Steering Sr2TiNbO6 (P4/mmm) towards a target mean nearest-neighbour distance through the strain along [001] under uniaxial stress

The question is simple: for which strain along [001] under uniaxial stress does the mean nearest-neighbour distance of Sr2TiNbO6 (P4/mmm) come to 2.116 Å, within a margin of 0.001 Å? Calculations with PBEsol in CP2K 2026.2 supply the answer. The calculations can only be run at a fixed set of settings, however: -2, -1, 0, +1 and +2 %.

We begin at 0 %, which yields 2.132 Å.

Because stretching a crystal usually moves its atoms apart, a value that is too high points towards -2 %. Running that setting yields 2.116 Å.

That is within the tolerance, so the search stops here.